At which strain along [1-100] under uniaxial stress does Re (hcp) reach a transverse strain of -0.5 %, within 0.1 %? We answer this with EAM calculations in LAMMPS 22 Jul 2025. Only the settings -1.6, -0.8, +0.8 and +1.6 % are available for runs.

We start at +0.8 % and obtain -0.2 %.

So far the result is too high. Given that a crystal that is stretched in one direction usually shrinks across it, +1.6 % is the natural next step, and it gives -0.5 %.

That is close enough to the target of -0.5 %, and the search stops here.